## Tuning the minimum direct gap of Ba2SrTi3O9 (Cmmm) through the pressure

Calculations with PBE+U in SIESTA 5.4.2 locate the pressure at which the minimum direct gap of Ba2SrTi3O9 (Cmmm) comes to 2.47 eV, accepting a deviation of 0.01 eV. We use crystal structures that were previously relaxed with r2SCAN. We compute this quantity only at 0, 4, 8, 12 and 16 GPa.

We start at 0 GPa and obtain 2.43 eV. The search starts at one end of the range, where the value turns out too low. The remaining settings all lie on one side, and the run with 4 GPa returns 2.47 eV. With this value inside the tolerance around the target of 2.47 eV, the search concludes.